Searching over the biaxial strain in the (0001) plane for a target in-plane stress in W2Mo2Se5S3 (P3m1)

Here the aim is to adjust the biaxial strain in the (0001) plane until the in-plane stress of W2Mo2Se5S3 (P3m1) comes within 0.300 GPa of 1.505 GPa. Each run is a calculation with GFN1-xTB in tblite. In the present case, a calculation can be run at -1.5, -0.75, +0.75 and +1.5 % only.

At −0.75 %, the calculated value is −1.452 GPa. The value so far is too low. We know that more stretching needs more tensile stress, so the next setting to try is +1.5 %. It gives 2.686 GPa. A straight line through the last two results reaches the target at about +0.86 %. The nearest available setting is +0.75 %, which gives 1.375 GPa. This lies within the tolerance, and we stop the search at this point.